### Determination of the pressure at which Ge2Se6C (C222) attains a specified volume per atom

This entry documents a search for the pressure at which Ge2Se6C (C222) attains a volume per atom of 28.635 Å³ (tolerance 0.200 Å³), using PBE in the unnamed code. The search is restricted to the computed settings, namely 0, 1.5, 3 and 4.5 GPa.

The search begins at 0 GPa, where the result is 31.019 Å³. As pressure lowers the volume per atom, and the value obtained so far was too high, the search continued with 3 GPa. The result was 28.496 Å³. This value lies within the tolerance of the target, and the search stops after two runs. Between the calculated points, the value of 28.635 Å³ itself corresponds to approximately 2.83 GPa.